Which of 10 crystals that contain zirconium has a Debye temperature of 598.6 K, within 20.0 K? We calculate the Debye temperature for one candidate at a time with PBEsol in VASP. The following table gives the mean atomic mass of the candidates, known before the search.

```json
[
  {"candidate": "Zr2NiPt", "structure": "Amm2", "mean atomic mass (u)": 109.06},
  {"candidate": "ScZr2B6", "structure": "R-3m", "mean atomic mass (u)": 32.47},
  {"candidate": "ZrGeO3", "structure": "cubic perovskite", "mean atomic mass (u)": 42.37},
  {"candidate": "ZrHf3N4", "structure": "C2/m", "mean atomic mass (u)": 85.34},
  {"candidate": "ZrSiO4", "structure": "F-43m", "mean atomic mass (u)": 30.55},
  {"candidate": "YZr3B8", "structure": "P6/mmm", "mean atomic mass (u)": 37.42},
  {"candidate": "ZrWC", "structure": "P3m1", "mean atomic mass (u)": 95.69},
  {"candidate": "ZrWC2", "structure": "P-6m2", "mean atomic mass (u)": 74.77},
  {"candidate": "ZrCoP", "structure": "half-Heusler", "mean atomic mass (u)": 60.38},
  {"candidate": "ZrNb2MoN4", "structure": "P-3m1", "mean atomic mass (u)": 53.63}
]
```

Earlier results for crystals that contain zirconium show that those with a higher mean atomic mass mostly have a lower Debye temperature. This guides the choice of the next candidate.

A calculation on ZrWC opens the search and returns 342.6 K. Since the value is too low, the next choice is ZrCoP, with a lower mean atomic mass of 60.38 u. The calculation returns 491.9 K. Joining the last two results by a straight line gives a mean atomic mass of roughly 35.15 u. We take YZr3B8 (37.42 u), the nearest candidate left, and obtain 918.3 K. A straight line through the last two results puts the target at a mean atomic mass of about 54.63 u. Of the remaining candidates, ZrNb2MoN4 comes nearest (53.63 u) and gives 723.5 K. After four runs, the search stops without a crystal that meets the target of 598.6 K. The trend in the results and the guiding rule point to mean atomic mass between 53.63 u and 60.38 u. No remaining candidate lies in that interval. ZrCoP comes closest, with 491.9 K.